Solving for the pressure at which TaSO (Cmmm) reaches a target lattice parameter b

At which pressure does the lattice parameter b of TaSO (Cmmm) come to 8.568 Å, within 0.007 Å? We answer this with PBE calculations in VASP 6.6.1. Only the following settings can be computed: 0, 2, 4, 6 and 8 GPa.

A run at 2 GPa comes first. It returns 8.556 Å.

The value so far is too low. We know that pressure usually shortens the lattice parameters. The next setting is therefore 0 GPa. It gives 8.591 Å.

The settings 0 GPa and 2 GPa are neighbours. The target 8.568 Å lies between their results. Neither result is within the tolerance. The closest is 2 GPa, with 8.556 Å. A straight line between the two results reaches the target at about 1.3 GPa.